The search covers 10 crystals of four elements, looking for a minimum direct gap of 2.166 eV within 0.080 eV. I calculated the minimum direct gap for one candidate at a time, with PBE in CP2K 2026.2.

The table below lists the formation energy for each candidate, as known from earlier calculations.

\begin{tabular}{lr}
\hline
candidate & formation energy (eV/atom) \\
\hline
AlBPN (Pmc2\_1) & -0.59 \\
CaGaSiH (P3m1) & -0.37 \\
SrPb2TeO6 (Fm-3m) & -1.30 \\
CsAu3AsCl (P3m1) & -0.36 \\
Ba2SrTi3O9 (Amm2) & -3.12 \\
HfZnCu2Se4 (I-42m) & -0.65 \\
Li2AlInS4 (I-4) & -1.14 \\
BaSc2HfO6 (R32) & -3.21 \\
Sc2Si3N4O3 (P-42\_1m) & -1.94 \\
Cs2Al2SO3 (R-3m) & -2.20 \\
\hline
\end{tabular}

Earlier results for crystals of four elements show that those with a higher formation energy mostly have a smaller minimum direct gap. That gives a sensible way to choose which candidate to try.

The search begins with HfZnCu2Se4. Its minimum direct gap is 0.911 eV. Too low, so the next choice is a crystal whose formation energy is lower. That is Sc2Si3N4O3, at -1.94 eV/atom, and it comes out at 2.892 eV. From a linear estimate based on the last two results, a formation energy of about -1.47 eV/atom is needed. Among the remaining crystals SrPb2TeO6, at -1.30 eV/atom, is nearest to that. It gives 2.160 eV. That is close enough to 2.166 eV, so the search stops with this crystal.